The aim here is to find the pressure at which NaCl (rock salt) has a mean nearest-neighbour distance of 2.740 Å, within 0.008 Å. The calculations use PBE+D3(BJ) in SIESTA. Runs exist for 0, 2, 4, 6 and 8 GPa and for no other settings.

We start at 0 GPa, which gives 2.798 Å. So far the result is too high. We know that pressure usually brings the atoms closer together, so the search moves to 4 GPa. That run gives 2.697 Å. Drawing a straight line through the last two results puts the target near 2.3 GPa. The nearest setting we can use is 2 GPa, with a result of 2.741 Å. That result is within the tolerance, which ends the search.